## Effect of pressure on the volume per atom of MgO (wurtzite)

At which pressure does the volume per atom of MgO (wurtzite) reach 11.184 Å³, within 0.050 Å³? Calculations with PW91 in GPAW 26.7.0 answer this. The data set covers 0, 1.5, 3, 4.5 and 6 GPa and no other settings.

At 0 GPa, the first run gives 12.134 Å³. Because pressure lowers the volume per atom, a value that is too high calls for a move to 3 GPa. The run with 3 GPa gives 11.077 Å³.

The runs at 0 GPa and 3 GPa are on either side of the target. A run at 1.5 GPa in between gives 11.200 Å³. This is within the tolerance. The search ends here.

All runs from this search are listed below in the order they were made.

```
pressure (GPa)	volume per atom (Å³)
0	12.134
3	11.077
1.5	11.200
```